## The ionisation energy of films with (11-20) faces: a search for a target value

Among 12 films with (11-20) faces, which one has an ionisation energy of 5.19 eV, within 0.07 eV? To answer this, we calculate the ionisation energy with HSE06 in VASP, one candidate after another. The structures used here come from an earlier relaxation with PBE. For each candidate, the band gap has already been calculated. We collect these values here.

```
candidate,crystal structure,film,band gap (eV)
MgPbSeS(11-20),R3m,8.1 Å,2.67
ZnCdSeS(11-20),P3m1,8.2 Å,2.78
GaIn2SbP2(11-20),P3m1,8.5 Å,1.53
AlBSbAs(11-20),R3m,7.8 Å,1.28
Ga2In2AsPN2(11-20),–,"8 Å, P at the surface",1.19
AlGaSbAs(11-20),R3m,8.5 Å,1.54
InCuTe2(11-20),P3m1,4.4 Å,1.91
MgPbTeSe(11-20),R3m,4.3 Å,2.59
Mg2Sn2TeSeC2(11-20),–,"8 Å, Se at the surface",0.29
CuAgCl2(11-20),P3m1,5.9 Å,3.14
BeTe(11-20),wurtzite,12.0 Å,3.03
SnPbSeS(11-20),R3m,6.4 Å,0.85
```

Earlier results for films with (11-20) faces show a pattern. Those with a larger band gap mostly have a higher ionisation energy. This guides the choice of candidates. The starting candidate is CuAgCl2(11-20). The value obtained is 6.78 eV. The result lies above the target. We therefore turn to a crystal with a smaller band gap: SnPbSeS(11-20), at 0.85 eV. Its value is 4.65 eV. A linear estimate from the last two results points to a band gap near 1.43 eV. The closest candidate left is GaIn2SbP2(11-20), with 1.53 eV. Its value is 5.23 eV. With this result the target is met. The search ends here.